## Determination of the share of Si replaced by Ge at which Si3N4 (Fd-3m) attains a specified density

At what share of Si replaced by Ge does the density of Si3N4 (Fd-3m) reach 6.5 g/cm³, within 0.1 g/cm³? Calculations with PBEsol in Quantum ESPRESSO are used to answer this. Runs can be performed only at 0, 33.3, 66.7, 83.3 and 100 %.

The initial run is made at 33.3 % and gives 5.0 g/cm³.

With the value too low and only one run available, the direction is unknown, and a second run at 66.7 % returns 5.8 g/cm³.

Drawing a straight line through the two latest results gives roughly 96 %. The run is made at 100 %, the nearest available, and returns 6.5 g/cm³.

The target of 6.5 g/cm³ is met at 100 %, with 6.5 g/cm³, after three runs.